## Picking out one of the crystals that contain zirconium by its density

The question is which of 10 crystals that contain zirconium has a density of 5.836 g/cm³, within 0.200 g/cm³. The density is calculated for one candidate at a time with PBEsol in GPAW 26.7.0.

Below are the candidates together with their mean atomic mass, which is known already.

```
candidate	mean atomic mass (u)
ZrTi3Si2Ge2 (Pmm2)	54.53
ZrOs2 (P6_3/mmc)	157.23
ZrSnO4 (I-4m2)	45.66
Zr2Al (I4/mcm)	69.81
Zr4Co4Sb3As (P-43m)	86.74
ZrTaC2 (Pmmm)	74.05
ZrTi2TaSi4 (Pm)	60.03
ZrTiSi2 (Pmmm)	48.82
Zr2HfGeO8 (Amm2)	46.80
ZrHf3S8 (P-42m)	73.60
```

In earlier results for crystals that contain zirconium, those with a higher mean atomic mass have mostly had a higher density as well, and this guides the choice here. The search begins with ZrTiSi2, for which the density is 5.125 g/cm³. That is too low, so the next candidate should have a mean atomic mass that is higher: ZrTi3Si2Ge2, with 54.53 u. It gives 5.724 g/cm³. This crystal fits the requirement, so no further candidates need to be checked.